Which of 16 crystals of four elements has a mean nearest-neighbour distance of 2.7619 Å, within 0.0400 Å? We answer this by calculating candidates one by one with PBEsol in Quantum ESPRESSO 7.5. The candidates and their known mean atomic mass are these:

```
candidate  structure  mean atomic mass (u)
KLiBi2O6         R32                 56.00
PtPbTeSe         R3m                152.21
TiSiSnC       Pmn2_1                 51.67
LaYCF           P3m1                 64.71
Ca2TiSnO6     P4/mmm                 34.27
Zr2SiGeO8        I-4                 34.26
InNi3AuBi       P3m1                116.14
Rb2KTaO8       I-42m                 43.25
HfCrCN            Cm                 64.13
SrCaRu2O6       Amm2                 42.58
La2AlBiO6      Fm-3m                 60.98
NiCuPtMo9       P4mm                 98.41
Zr2TiSiO8       Cmm2                 32.20
Ba6SbPN2      P4/mmm                100.47
AlGa3P2N2       P3m1                 40.76
Sc2V2CuPt     P4/mmm                 75.07
```

Earlier results for crystals of four elements show that those with a higher mean atomic mass mostly have a larger mean nearest-neighbour distance. This guides the choice of the next candidate.

A first calculation for SrCaRu2O6 yields a mean nearest-neighbour distance of 2.0630 Å. The value lies below the target, so the next candidate should have a higher mean atomic mass. We choose InNi3AuBi (116.14 u) and obtain 2.6331 Å. That falls short, so a crystal with a higher mean atomic mass is next. For PtPbTeSe, with a mean atomic mass of 152.21 u, we find 2.7593 Å. That settles the search: this crystal is the one that was looked for.